This page records a search for the biaxial strain in the (0001) plane that brings the mean nearest-neighbour distance of ZrSiC2 (R3m) to 1.986 Å (tolerance 0.001 Å), using PET-MAD-S 1.6 as implemented in UPET. The setting may take the values 0, +1.2, +2.4 and +3.6 % and no others.

The search begins at 0 %, where the result is 1.973 Å. The result up to this point is too low. Given that stretching a crystal usually moves its atoms apart, the setting +2.4 % is taken next, and it gives 1.986 Å. The result is within the tolerance, so no further runs are needed. The search required two runs in total.